Solving for thickness of a film with (001) faces: the density of states near the Fermi level of TiSi2 (Cmcm)

The task: find the thickness of a film with (001) faces at which TiSi2 (Cmcm) has a density of states near the Fermi level of 0.631 states/eV per atom, to within 0.020 states/eV per atom. We compute with r2SCAN in GPAW. The structures come from a prior relaxation with PBEsol. Runs are possible at 3.6, 5.3, 7.1 and 8.9 Å, and at no other setting.

We begin with 7.1 Å. The result is 0.419 states/eV per atom. The result lies below the target. To find the direction, we run at 5.3 Å, which yields 0.463 states/eV per atom. Still short of the target, we step further to 3.6 Å, which returns 0.629 states/eV per atom. We accept this result, since it falls within the tolerance around the target 0.631 states/eV per atom. The search ends after three runs.